Runs with PBE in VASP 6.6.1 are used to find the thickness of a film with (111) faces that brings the mean nearest-neighbour distance of NiSi2 (fluorite) to 2.328 Å, within 0.001 Å. The choice is limited to 6.3, 9.4, 12.6 and 15.7 Å, since runs are possible only there.

The first result, at 15.7 Å, is 2.339 Å. At the first setting, which lies at one end of those available, the value is too high. It follows that the next candidate is 12.6 Å. This run gives 2.336 Å.

Since the last step fell short, the search moves on to 9.4 Å, which gives 2.330 Å. The step was in the right direction but too short. Going on to 6.3 Å gives 2.328 Å. That is close enough to 2.328 Å. The search needed four runs in all.